From 11 crystals of space group P6_3/mmc, a crystal is to be identified whose elastic constant C33 is 277 GPa, within 10 GPa. The elastic constant C33 is obtained one candidate at a time from PBEsol calculations in the unnamed code. The values of volume per atom from earlier calculations are collected in the following table.

| candidate | volume per atom (Å³) |
|---|---|
| LiNbF3 | 17.38 |
| LiNbCl3 | 27.37 |
| LiTaF3 | 17.11 |
| Ta3SiC2 | 12.62 |
| Nb2Al3Pt | 15.40 |
| Zr2TlC | 18.06 |
| ThPt3 | 18.33 |
| Ba3BPO3 | 21.63 |
| Ba2Mn2As2O | 23.05 |
| LiNbBr3 | 31.98 |
| ScInCu | 18.15 |

The choice is guided by earlier results for crystals of space group P6_3/mmc: where the volume per atom is larger, the elastic constant C33 mostly takes a smaller value. The search begins with Ba3BPO3. Its elastic constant C33 is calculated to be 59 GPa. The value is too low. Taking Ta3SiC2 next, whose volume per atom is 12.62 Å³ and thus smaller, gives 352 GPa. The last two results suggest, by a linear estimate, a volume per atom of about 14.93 Å³. Nb2Al3Pt is closest among those left, at 15.40 Å³. It yields 339 GPa. The value is too high. Taking ThPt3 next, whose volume per atom is 18.33 Å³ and thus larger, gives 277 GPa. This crystal therefore satisfies the condition, and the search ends after four runs.